**Searching crystals that contain scandium for a chosen formation energy**

Among 9 crystals that contain scandium, we search for one whose formation energy equals -3.1980 eV/atom to within 0.0900 eV/atom. Each candidate is calculated in turn with PBEsol in GPAW 26.7.0.

Earlier calculations give the mean nearest-neighbour distance of each candidate, as listed in the following table.

<table>
<tr><th>candidate</th><th>structure</th><th>mean nearest-neighbour distance (Å)</th></tr>
<tr><td>Sc5InN6</td><td>C2/m</td><td>2.214</td></tr>
<tr><td>YSc2InAs4</td><td>I4/mmm</td><td>2.791</td></tr>
<tr><td>ScTaO4</td><td>C2/c</td><td>1.944</td></tr>
<tr><td>La2YScO6</td><td>P4/mmm</td><td>2.210</td></tr>
<tr><td>ScInO3</td><td>P3m1</td><td>2.111</td></tr>
<tr><td>LuYSc2O6</td><td>R3</td><td>2.110</td></tr>
<tr><td>Sc2BeP2S</td><td>P-6m2</td><td>2.300</td></tr>
<tr><td>ScH2F</td><td>P4/mmm</td><td>1.952</td></tr>
<tr><td>ScPt</td><td>CsCl type</td><td>2.825</td></tr>
</table>

Earlier results give a useful pointer here: among crystals that contain scandium, those with a larger mean nearest-neighbour distance tend, in most cases, to have a higher formation energy as well.

1. Starting with LuYSc2O6, we obtain a formation energy of -3.5336 eV/atom.
2. Since the value is too low, we move to a crystal with a larger mean nearest-neighbour distance, namely La2YScO6 at 2.210 Å. Its result is -3.2192 eV/atom.

Since this result falls within the tolerance, this is the crystal that was sought, found after two runs.